Using VASP 6.6.1 at the LDA level, we search for the thickness of a film with (110) faces that brings the electron affinity of InSb (zinc blende) to 4.153 eV within 0.020 eV. Within this study, simulations are restricted to 4.6, 9.1, 13.7 and 18.2 Å.

The first run, at 4.6 Å, gives 3.961 eV.

An initial calculation at the limit of the range gave a value below the target. Only settings in one direction are therefore left, and 9.1 Å follows with 4.070 eV.

Since the previous step did not go far enough, 18.2 Å is tried and returns 4.297 eV.

The results at 9.1 Å and 18.2 Å bracket the target. At 13.7 Å, between them, the value is 4.166 eV.

Since this matches the target of 4.153 eV within the tolerance, no further runs are needed.